The mean nearest-neighbour distance of Ge5C3 (Cm) depends on the biaxial strain in the (001) plane. We look for the biaxial strain in the (001) plane that gives 1.9066 Å, within 0.0020 Å. For this we run PBEsol calculations in GPAW. The calculations can be done only at -1.5, 0, +1.5 and +3 %.

The first run is at 0 %. It gives 1.9020 Å. The result so far is too low. We know that stretching a crystal usually moves its atoms apart. So the next run uses +3 %. It gives 1.9254 Å. The target lies between the results at 0 % and +3 %. So the next run is at +1.5 %, between the two. It gives 1.9136 Å. Here the target of 1.9066 Å lies between two neighbouring settings, 0 % and +1.5 %. Neither of their results is within the tolerance. Of the two, 0 % comes closest, at 1.9020 Å. Interpolating linearly, the target would be met at about +0.6 %.